### Adjustment of strain along [010] under uniaxial stress for a prescribed uniaxial stress of MgZn2O3 (Cm)

At which strain along [010] under uniaxial stress does the uniaxial stress of MgZn2O3 (Cm) reach −2.1 GPa, within 0.2 GPa? This is determined by calculations with rigid-ion Morse in LAMMPS 22 Jul 2025. No settings other than -2, -1, +1 and +2 % were considered in the calculations.

The search is started at +1 %, where 0.9 GPa is obtained.

The next run used −1 %, which gave −1.0 GPa. This setting was chosen on the side indicated by physics, since more stretching needs more tensile stress and the preceding value was too high.

A linear estimate through the last two results gives about −2.2 %. The closest available setting, −2 %, is used next and yields −2.1 GPa.

The deviation from the target is within the tolerance. The search was therefore closed.